**The formation energy of crystals that contain samarium and the search for a prescribed value**

It is asked which of 12 crystals that contain samarium has a formation energy of -0.97 eV/atom, within 0.08 eV/atom. The formation energy is calculated with MACE-MPA-0 in MACE for one candidate at a time. For each candidate, the volume per atom has already been calculated. The values are given below.

```
candidate   structure  volume per atom (Å³)
SmAuSi         P4/nmm                 21.89
SmHfSi         I4/mmm                 23.12
SmAuSn         P6_3mc                 24.91
SmS         rock salt                 22.79
LaSm             R-3m                 35.45
SmYCuO4          I4mm                 13.06
SmB5P            P4mm                 11.87
SmGa3Au         I-4m2                 19.85
SmY         NiAs type                 33.02
LaSmPt2Rh2       Imm2                 19.39
SmYAu2Bi4        P4mm                 27.07
SmLuIn2       Heusler                 26.84
```

In earlier results for crystals that contain samarium, the formation energy mostly rises with the volume per atom, a larger volume per atom going with a higher formation energy. This trend guides the selection.

The first candidate is SmY, for which a formation energy of -0.01 eV/atom is obtained. Since the value exceeds the target, a candidate with a smaller volume per atom is chosen, namely SmAuSn (24.91 Å³). The calculation yields -0.85 eV/atom. A straight line through the last two results places the target at a volume per atom of about 23.75 Å³. Of the candidates left, SmHfSi comes nearest, with 23.12 Å³, and it gives -0.59 eV/atom. Against the expectation from the rule of thumb, the value for SmHfSi lies further from the target. It follows that the volume per atom is not all that matters, and further candidates are examined. A crystal with a smaller volume per atom is needed because the last value is too high. The choice falls on SmGa3Au (volume per atom 19.85 Å³), which gives -0.58 eV/atom. The calculation for SmGa3Au leads away from the target, contrary to the rule of thumb. Other factors besides the volume per atom must be involved, and the search is resumed. To lower the result, a crystal with a smaller volume per atom is required, and LaSmPt2Rh2, with 19.39 Å³, is selected. It gives -0.92 eV/atom. This crystal meets the target of -0.97 eV/atom within the tolerance and is thus the one that was sought. The search required five runs.